### Finding a crystal with a specified effective hole mass among crystals that contain silicon

The goal is a crystal with an effective hole mass of 1.14 mₑ, within 0.07 mₑ. The candidates are 9 crystals that contain silicon. We compute them one after another with revPBE in SIESTA. The crystal structures were relaxed beforehand with PBEsol. Earlier calculations give the band gap of each candidate, as listed below.

| candidate | structure | band gap (eV) |
|---|---|---|
| HfTi2SiO8 | Pm | 1.7 |
| Hf3Si3N8 | R3 | 2.8 |
| Zr3Si3N8 | R3 | 2.5 |
| Si14GeSn | Amm2 | 0.5 |
| ScInSiGeO7 | P1 | 3.5 |
| Si3Ge3N8 | R-3m | 2.7 |
| HfSi4GeN8 | F-43m | 3.1 |
| Si2As2O | Cmc2_1 | 1.1 |
| Zr2HfSi3O12 | P2 | 4.8 |

In earlier results for crystals that contain silicon, a larger band gap usually accompanies a larger effective hole mass. Candidates are chosen with this in mind.

1. We compute ScInSiGeO7 first and obtain 2.30 mₑ.
2. Since the value is above the target, we try Si2As2O, with a smaller band gap of 1.1 eV. This gives 0.62 mₑ.
3. By a linear estimate, the target corresponds to a band gap of about 1.8 eV. HfTi2SiO8, at 1.7 eV, is the nearest remaining choice. It yields 1.86 mₑ.

The search ends without a match. The results so far and the search rule place the wanted crystal at a band gap between 1.1 eV and 1.7 eV. No untried candidate has a band gap in that range. The closest result was that of Si2As2O, at 0.62 mₑ.